The question here is which of 8 crystals with the zinc-blende structure has a band gap of 2.6 eV, within 0.1 eV. We calculate the band gap for one candidate at a time with PBE+D4 in VASP.

The mean atomic mass is already known for every candidate, as listed below.

```
candidate  mean atomic mass (u)
BN                         12.4
InAs                       94.9
GdO                        86.6
GaN                        41.9
GaAs                       72.3
AlN                        20.5
CuI                        95.2
MgO                        20.2
```

For crystals with the zinc-blende structure, earlier results suggest that the mean atomic mass and the band gap tend to move in opposite directions: a higher mean atomic mass mostly means a smaller band gap. That guides which candidate to try.

We start with GaAs, which gives 0.5 eV.

Too low, so the next candidate should have a lower mean atomic mass. We take AlN (20.5 u) and get 3.3 eV.

A straight line through the last two results puts the target at a mean atomic mass of about 33.4 u. Of the candidates left, GaN comes nearest (41.9 u), and it gives 1.8 eV.

We stopped here without a match. Going by the results so far and the rule we searched with, the crystal we want should have a mean atomic mass between 20.5 u and 41.9 u, but none of the untried candidates falls in that range. The closest we got was AlN, at 3.3 eV.